## Screening of crystals that contain tin for a chosen formation energy

Among 16 crystals that contain tin, I searched for one whose formation energy is -0.409 eV/atom to within 0.050 eV/atom. Each candidate was calculated separately with PBE+D3(BJ) in VASP 6.6.1.

The mean nearest-neighbour distance of each candidate is known from earlier calculations and is listed below.

<table>
<tr><th>candidate</th><th>structure</th><th>mean nearest-neighbour distance (Å)</th></tr>
<tr><td>TiSnSe2S2</td><td>C2/m</td><td>2.5288</td></tr>
<tr><td>GeSnTeSe3</td><td>P3m1</td><td>2.7012</td></tr>
<tr><td>MoSnSe4</td><td>P-3m1</td><td>2.6461</td></tr>
<tr><td>Mg2CdSn5O8</td><td>Pm</td><td>2.1134</td></tr>
<tr><td>WSnSe2N2</td><td>P4mm</td><td>2.2631</td></tr>
<tr><td>TiNbSnTe6</td><td>Cm</td><td>2.7907</td></tr>
<tr><td>CuSn2</td><td>I4/mmm</td><td>2.8535</td></tr>
<tr><td>Sn4AsP3</td><td>Pm-3m</td><td>2.7865</td></tr>
<tr><td>NbSnTe2Se2</td><td>P3m1</td><td>2.7703</td></tr>
<tr><td>HfTaSnS6</td><td>P3m1</td><td>2.5244</td></tr>
<tr><td>HfSnS4</td><td>P-3m1</td><td>2.5575</td></tr>
<tr><td>SnTeSe</td><td>Pm</td><td>2.8322</td></tr>
<tr><td>SiSn4Se10</td><td>P-3m1</td><td>2.6820</td></tr>
<tr><td>Sn4SeS7</td><td>Pm</td><td>2.5946</td></tr>
<tr><td>ZrSnP2I2</td><td>Pm</td><td>2.6993</td></tr>
<tr><td>NbSn3S8</td><td>P-6m2</td><td>2.5785</td></tr>
</table>

Earlier results for crystals that contain tin link the two properties: a larger mean nearest-neighbour distance mostly means a higher formation energy. I pick the candidate accordingly.

Starting candidate: Sn4AsP3, result -0.084 eV/atom. To bring the value down, I picked SiSn4Se10, with a smaller mean nearest-neighbour distance (2.6820 Å), and got -0.333 eV/atom. A straight line through the last two results puts the target at a mean nearest-neighbour distance of about 2.6501 Å. Of the remaining candidates, MoSnSe4 comes nearest (2.6461 Å), and it gave -0.296 eV/atom. Contrary to the rule of thumb, MoSnSe4 lies further from the target. The mean nearest-neighbour distance is evidently not all that counts, and I went on with further candidates. To bring the value down, I picked NbSn3S8, with a smaller mean nearest-neighbour distance (2.5785 Å), and got -0.449 eV/atom. With this result inside the tolerance, I have found the crystal, after four runs.